**Selecting among crystals that contain tantalum by density of states near the Fermi level**

Which of 10 crystals that contain tantalum has a density of states near the Fermi level of 0.916 states/eV per atom, within 0.020 states/eV per atom? We answer this by calculating the density of states near the Fermi level of one candidate after another with PBEsol in the unnamed plane-wave code.

For each candidate, the volume per atom from earlier calculations is given below.

| candidate | structure | volume per atom (Å³) |
|---|---|---|
| Ta3WC4 | Pm-3m | 10.760 |
| Ta2W3CN4 | I4/mmm | 10.533 |
| TaSiGe | P4/nmm | 15.140 |
| Ta2Mo | I4/mmm | 16.750 |
| HfTaCu2 | P-6m2 | 15.685 |
| Ta2Co4Si3Ge | Amm2 | 12.661 |
| TaSi | NiAs type | 15.599 |
| ZrTaVSi6 | P2 | 14.339 |
| Ti2TaBi | P4/mmm | 18.354 |
| TiTaAl2Ru4 | R-3m | 14.027 |

Earlier results for crystals that contain tantalum link a larger volume per atom to a higher density of states near the Fermi level in most cases, and the candidates are chosen accordingly.

The first candidate is HfTaCu2, with a calculated density of states near the Fermi level of 0.802 states/eV per atom. Since the result falls short of the target, the next candidate has a larger volume per atom. This is Ta2Mo (16.750 Å³), which gives 0.905 states/eV per atom. This matches the target of 0.916 states/eV per atom, so the search ends with this crystal.